The task was to find the pressure at which the lattice parameter b of Al2B2PN3 (Pmm2) reached 6.072 Å, within 0.010 Å. This was determined with rev-vdW-DF2 calculations in VASP 6.6.1. Only the settings 0, 0.5, 1 and 2 GPa were available for runs.

The search started at 0 GPa, which gave 6.243 Å. It was known that pressure usually shortens the lattice parameters. As the current value was too high, the search moved to 1 GPa, which gave 6.078 Å. This was within the tolerance, and the search ended after two runs.